### Shear modulus across crystals of space group P2/m: a targeted search

This experiment searches 15 crystals of space group P2/m for a shear modulus of 21.9 GPa, with a tolerance of 3.0 GPa. The shear modulus of each candidate is obtained separately with SevenNet-0 in SevenNet. The candidates and their mean nearest-neighbour distance, as obtained in earlier calculations, are set out below.

```
candidate     mean nearest-neighbour distance (Å)
TiIrRu2O8                                   1.973
Li2CoGeO4                                   2.000
Hf2SiGeO8                                   1.899
CsRbBi2F8                                   2.430
Nb3VO8                                      1.992
EuScMn4P4                                   2.369
Sn4TeSeS2                                   2.957
Hf2GeSnO8                                   2.011
Li2VAlO4                                    2.011
TiV3O8                                      1.925
FeNiPtIr                                    2.616
Au2PdPt                                     2.862
Cu3Ag3Au2Sn4                                2.761
CrMoSe2C2                                   2.118
TaNb3S8                                     2.401
```

For crystals of space group P2/m, previous results show that the shear modulus is mostly lower where the mean nearest-neighbour distance is larger. The next candidate is chosen with this in mind.

CsRbBi2F8 is calculated first, giving a shear modulus of 18.0 GPa. This is too low, so a crystal with a smaller mean nearest-neighbour distance is taken next: EuScMn4P4, with 2.369 Å. It gives 49.9 GPa. Above target. Next: TaNb3S8, larger mean nearest-neighbour distance (2.401 Å). Result: 22.5 GPa. This crystal meets the target of 21.9 GPa, which concludes the search after three runs.